# Screening crystals of space group P4/mmm by formation energy

We look for a formation energy of -1.9135 eV/atom, within 0.0700 eV/atom, among 12 crystals of space group P4/mmm. One crystal is calculated at a time. The method is MS2, and the program is VASP.

Earlier calculations give the mean nearest-neighbour distance for every candidate. They are listed here.

| candidate | mean nearest-neighbour distance (Å) |
|---|---|
| TiAl3Ni2 | 2.528 |
| HfTaCN | 2.231 |
| ZrHfCN | 2.294 |
| Ta2AlRu3 | 2.664 |
| SrHf2SnO6 | 2.216 |
| CsSnI2Br | 3.257 |
| NbAl3Ni2 | 2.533 |
| ZnPd | 2.623 |
| AgBiTe2 | 3.058 |
| CaSn2PbO6 | 2.182 |
| ZrHfN2 | 2.266 |
| AlRu3Mo2 | 2.622 |

The choice of candidate relies on earlier results for crystals of space group P4/mmm. In those results, the formation energy is mostly higher where the mean nearest-neighbour distance is larger.

The search starts with CsSnI2Br. The result is -1.1575 eV/atom. This is too high. So a crystal with a smaller mean nearest-neighbour distance is next: AgBiTe2, with 3.058 Å. It gives -0.0357 eV/atom. This goes against the rule of thumb. AgBiTe2 moved the result away from the target. Factors other than the mean nearest-neighbour distance play a part. Since the last result is too high, ZrHfCN is chosen next for its smaller mean nearest-neighbour distance of 2.294 Å. The calculation gives -1.4557 eV/atom. The last result is too high. A smaller mean nearest-neighbour distance should help, so CaSn2PbO6 (2.182 Å) is calculated. It gives -1.9481 eV/atom. This matches the target of -1.9135 eV/atom within the tolerance. The search ends with this crystal.